Among 14 crystals of space group R3m that contain oxygen, I wanted to find one with a band gap of 3.7 eV, allowing 0.1 eV. Rather than calculating all of them, I computed the band gap with PBE in the unnamed code for one candidate after another.

To guide the search, I use the mean atomic mass, which is known for all candidates and given below.

```
candidate  mean atomic mass (u)
Ta2SiO3                      73
K3TaO3                       49
Hf4O7                        75
CaO                          28
GaO2                         34
AlZnInO4                     39
H3ClO                        11
In3BiO3                      86
CeO2                         57
HfSiO4                       45
Y3ScO6                       41
CsZnSbO3                     61
Zn3In4O                      84
Al3BiO3                      48
```

For crystals of space group R3m that contain oxygen, previous results indicate that the band gap is mostly smaller when the mean atomic mass is higher. This tells me which candidate to take next.

1. The search starts with H3ClO. Its band gap is 5.5 eV.
2. Too high. The next choice is therefore GaO2, with a higher mean atomic mass of 34 u. Its result is 0.5 eV.
3. The straight line through the previous two points meets the target at a mean atomic mass near 19 u. I chose CaO, at 28 u, as the nearest remaining candidate and found 3.7 eV.

The search is over: this is the crystal that meets the target of 3.7 eV.